**Finding the pressure that gives LiI (rock salt) a chosen density**

For LiI (rock salt), which pressure gives a density of 4.1 g/cm³, within 0.1 g/cm³? We answer this with calculations in Quantum ESPRESSO 7.5, using PBE. Runs are possible at 0, 1, 2 and 3 GPa and at no other settings.

Starting at 3 GPa, we obtain 4.6 g/cm³. The value so far is too high. Since pressure raises the density, the next setting to try is 2 GPa, which gives 4.4 g/cm³. The last step went the right way but not far enough, so the next run is at 1 GPa, further on. It gives 4.3 g/cm³. The last step helped but did not reach the target. The next run, further along at 0 GPa, gives 4.1 g/cm³. That is close enough to the target to count, and the search ends here.